The aim is to find the pressure at which the minimum direct gap of LiF (rock salt) reaches 9.1 eV, within 0.1 eV. This is determined by a series of WC calculations in GPAW. Calculations are available only at the following settings: 0, 3, 6 and 12 GPa.

At 0 GPa, the initial calculation yields 8.9 eV. The initial calculation was made at an extreme setting and produced a value below the target. This leaves only settings on one side, and the search proceeds to 6 GPa, for which the result is 9.5 eV. The last two results, joined by a straight line, point to about 2.0 GPa. Calculation at the nearest available setting, 3 GPa, returns 9.2 eV. This value satisfies the tolerance, and the search therefore ends.